This search goes through 13 indium-doped crystals to find a maximum gap near the Fermi level of 2.6 eV, within 0.1 eV. We calculate the maximum gap near the Fermi level with r2SCAN+D3(BJ)-ATM in the unnamed plane-wave code for one crystal at a time. We know the distance to the site's neighbours of each candidate from earlier calculations, and the table shows these values.

| candidate | crystal structure | defect | mean distance to neighbours (Å) |
|---|---|---|---|
| MgSiP2 | I-42d | In-doped, cell of 40 atoms | 2.566 |
| CdSnO3 | R-3 | In-doped, cell of 40 atoms | 2.237 |
| ZnGeO3 | Pnma | In-doped, cell of 40 atoms | 2.101 |
| MgCu2SiS4 | Pmn2_1 | In-doped, cell of 32 atoms | 2.435 |
| ZrGeO4 | P4/nbm | In-doped, cell of 24 atoms | 2.044 |
| Si5GeC4 | I-4 | In-doped, cell of 40 atoms | 2.208 |
| Zn3Ga2Se6 | R3 | In-doped, cell of 33 atoms | 2.690 |
| HfS2 | CdI2 type | In-doped, cell of 27 atoms | 2.621 |
| MgSiO3 | Cmcm | In-doped, cell of 60 atoms | 2.074 |
| ZnCu2GeS4 | Pmn2_1 | In-doped, cell of 32 atoms | 2.444 |
| Sc2GeTe2Se2 | Imm2 | In-doped, cell of 35 atoms | 2.927 |
| Mg5ZnO6 | Amm2 | In-doped, cell of 48 atoms | 2.144 |
| Sc2Ge2O7 | C2/m | In-doped, cell of 33 atoms | 2.007 |

Earlier results for indium-doped crystals show that those with a larger distance to the site's neighbours mostly have a smaller maximum gap near the Fermi level, and this guides the choice of the next candidate. For In-doped Sc2GeTe2Se2, the first candidate, the calculated maximum gap near the Fermi level is 0.2 eV. This is too low, so the next candidate has a smaller distance to the site's neighbours: In-doped ZnCu2GeS4, with 2.444 Å. It gives 0.9 eV. Since the value is too low, we choose In-doped MgSiO3, with a smaller distance to the site's neighbours of 2.074 Å. The calculation gives 5.5 eV. Joining the last two results by a straight line, we expect the target at a distance to the site's neighbours of about 2.307 Å. In-doped CdSnO3, at 2.237 Å, lies nearest and gives 1.6 eV. A linear estimate from the last two results points to a distance to the site's neighbours near 2.195 Å. The closest remaining candidate is In-doped Si5GeC4 (2.208 Å), which yields 1.1 eV. In-doped Si5GeC4 does not follow the rule of thumb: its result lies further from the target, so more than the distance to the site's neighbours matters. A smaller distance to the site's neighbours should raise the value, so we try In-doped ZnGeO3 (2.101 Å) and find 2.6 eV. This crystal is therefore the one the search looks for.